Which of the crystals of space group Imm2 has the wanted volume per atom?

This search goes through 9 crystals of space group Imm2, calculating one volume per atom at a time with TPSS in VASP, until one comes within 0.50 Å³ of 33.93 Å³.

Before the search begins, the mean atomic mass is known for every candidate. The table lists these values.

```
candidate	mean atomic mass (u)
Si5GeC4	26
HfSiO4	45
In3As2P	88
Mg6SiGeSn	41
Ti3Al6CuPt2	63
Si2Ge2SnC	55
GePb5C4	116
Cd3Te2Se	112
SiGeO4	27
```

In earlier results for crystals of space group Imm2, the mean atomic mass and the volume per atom mostly rise together, so a higher mean atomic mass points to a larger volume per atom. This guides the choice.

1. First, we calculate HfSiO4. The result is 23.86 Å³.
2. The value lies below the target. We therefore choose a crystal with a higher mean atomic mass, namely Cd3Te2Se (112 u), which gives 33.85 Å³.

With a result this close to 33.93 Å³, this crystal is the answer, found after two runs.